A crystal with a given phonon-limited resistivity at 300 K among crystals with the fluorite structure

Goal: a phonon-limited resistivity at 300 K of 11.7 μΩ cm ± 0.5 μΩ cm among 10 crystals with the fluorite structure. Candidates are calculated one by one (r2SCAN, the unnamed code).

Known Fermi velocities of the candidates, from earlier calculations:

| candidate | mean Fermi velocity (×10⁵ m/s) |
|---|---|
| NiSi2 | 6.6 |
| VH2 | 3.5 |
| NbH2 | 5.7 |
| MoH2 | 5.9 |
| LuH2 | 7.7 |
| ScH2 | 5.9 |
| CoSi2 | 7.9 |
| IrSn2 | 8.1 |
| ZnIn2 | 13.5 |
| LaH2 | 5.3 |

In earlier results for crystals with the fluorite structure, Fermi velocities and phonon-limited resistivities at 300 K mostly move in opposite directions, a higher Fermi velocity going with a lower phonon-limited resistivity at 300 K. This guides the choice.

1. For ScH2, tried first, the phonon-limited resistivity at 300 K comes out at 14.9 μΩ cm.
2. To come down, the search turns to a higher Fermi velocity: CoSi2 (Fermi velocity 7.9 ×10⁵ m/s) yields 8.9 μΩ cm.
3. A straight line through the last two results puts the target at a Fermi velocity of about 7.0 ×10⁵ m/s. Nearest among those left is NiSi2 (6.6 ×10⁵ m/s), which gives 11.6 μΩ cm.

This matches 11.7 μΩ cm within the tolerance, so this crystal is the one looked for.